The exercise asked at which biaxial strain in the (001) plane the density of KTiCuN2 (P-4m2) reached 3.941 g/cm³, within 0.006 g/cm³. Calculations with LDA in SIESTA were used to answer it. Runs could be carried out only at -0.5, 0, +0.5 and +1 %, so the search was restricted to these settings.

We began at 0 % and obtained 3.925 g/cm³. At this stage the value was too low. It is known that stretching a crystal usually lowers its density. The search therefore continued with -0.5 %, and the result was 3.955 g/cm³. No setting met the target. The results for -0.5 % and 0 %, two neighbouring settings, bracketed 3.941 g/cm³, but both lay outside the tolerance. The nearest was -0.5 % at 3.955 g/cm³, and linear interpolation between them put the target at roughly -0.27 %.